The question is which of 14 crystals of space group Pmn2_1 has an effective electron mass of 0.620 mₑ, within 0.030 mₑ. I answer it by calculating the candidates one after another with PBEsol in SIESTA.

I start from earlier calculations, which give the band gap for every candidate:

| candidate | band gap (eV) |
|---|---|
| KLaSiCO6 | 3.73 |
| Mg2GaAgS4 | 2.18 |
| AlInS2 | 1.25 |
| BaSrO4 | 2.59 |
| TaNbO5 | 1.85 |
| Li3PS4 | 2.68 |
| Zn2GaAgS4 | 1.68 |
| GaCd2AgS4 | 1.17 |
| GaAgHg2S4 | 0.37 |
| HfWO5 | 0.80 |
| KLaSi2O6 | 2.70 |
| Ag3PS4 | 1.25 |
| Au3PS4 | 0.90 |
| GaInS2 | 1.23 |

To choose the next candidate, I relied on earlier results for crystals of space group Pmn2_1: in these, a larger band gap mostly comes with a larger effective electron mass.

The first candidate is Zn2GaAgS4, with an effective electron mass of 0.155 mₑ.

The value is below the target. I therefore chose KLaSi2O6, with its larger band gap of 2.70 eV, and got 0.544 mₑ.

Since the result is too low, I moved to KLaSiCO6, whose band gap is larger at 3.73 eV. The result is 0.609 mₑ.

This crystal meets the target of 0.620 mₑ, and I stopped the search here.